At which strain along [110] under uniaxial stress does the transverse strain of KNaNiF4 (I4mm) reach -0.35 %, within 0.07 %? This is determined here through PBEsol calculations in GPAW 26.7.0. The admissible settings are limited to -2, -1, +1 and +2 %.

At +2 %, the initial calculation yields -0.66 %. At this stage the result is too low. It is known that a crystal that is stretched in one direction usually shrinks across it. The search therefore moves to -1 %, where the value is 0.34 %.

A straight line through the last two runs reaches the target at about +1.1 %. The nearest available setting, +1 %, gives -0.34 %. The target is thereby reached within the tolerance, which ends the search after a total of three runs.